A target formation energy among crystals of four elements

The search covers 9 crystals of four elements. The goal is a formation energy within 0.100 eV/atom of −1.289 eV/atom, computed with PBE+U in VASP for one candidate after another.

The table lists the known mean atomic mass of every candidate.

| candidate | structure | mean atomic mass (u) |
|---|---|---|
| BaEu2Zr2Te7 | Cccm | 126.4 |
| SrCr2Ga2O7 | C2/c | 36.9 |
| NaCaFeF6 | P-31c | 25.9 |
| Cs2TiFe3F12 | C2/m | 39.4 |
| FePtRu2O6 | Cmmm | 54.9 |
| GdCoNi8Si2 | I4_1/amd | 61.8 |
| SmV4Ni3O12 | C2/m | 36.1 |
| Ba2CoWO6 | Fm-3m | 61.3 |
| Eu2Mn3Cu9As7 | Pm | 74.5 |

Earlier calculations on crystals of four elements show mean atomic masses and formation energies rising mostly together: a higher mean atomic mass tends to come with a higher formation energy. The search relies on this.

The first candidate is Eu2Mn3Cu9As7, with a formation energy of −0.294 eV/atom.

To bring the value down, the next choice has a lower mean atomic mass: Cs2TiFe3F12, with 39.4 u, giving −3.066 eV/atom.

A straight line through the last two results puts the target at a mean atomic mass of about 61.9 u. Of the remaining candidates, GdCoNi8Si2 comes nearest (61.8 u) and gives −0.437 eV/atom.

The last two results, joined by a straight line, point to a mean atomic mass of roughly 54.5 u. Among those left, FePtRu2O6 is closest at 54.9 u, and its result is −1.274 eV/atom.

This is the crystal the search was looking for. It took four runs.